## Tuning the mean nearest-neighbour distance of TaWMoN3 (P3m1) by biaxial strain in the (0001) plane

We run VASP with PBE at several values of the biaxial strain in the (0001) plane until the mean nearest-neighbour distance of TaWMoN3 (P3m1) lies within 0.0010 Å of 2.1927 Å. The setup permits runs at -1, 0, +1 and +2 %. No intermediate or further settings enter the calculation.

The first run, at 0 %, gives 2.1957 Å.

So far the value is too high. We know that stretching a crystal usually moves its atoms apart. The next run therefore uses −1 % and returns 2.1888 Å.

Between the adjacent settings −1 % and 0 % the result passes the target of 2.1927 Å, but neither value is close enough. The best available is 0 %, which gives 2.1957 Å. A linear estimate puts the target at about −0.4 %.